Finding the strain along [0001] under uniaxial stress that gives MoSeS (P-6m2) a desired band gap

Calculations with LDA in VASP 6.6.1 are used to determine the strain along [0001] under uniaxial stress at which MoSeS (P-6m2) reaches a band gap of 0.67 eV, allowing a deviation of 0.01 eV. Calculations are available only at -1, -0.5, 0, +0.5 and +1 %, so the answer can be given only in terms of these settings.

The first run, at +0.5 %, gives 0.73 eV. The value lies above the target, but one run alone cannot show which way to go, and a second run at 0 % therefore follows. It gives 0.70 eV. A linear estimate from the two latest runs gives about -0.50 % for the target, and the nearest available setting, -0.5 %, produces 0.67 eV. With this value inside the tolerance, the search is complete, having taken three runs in total.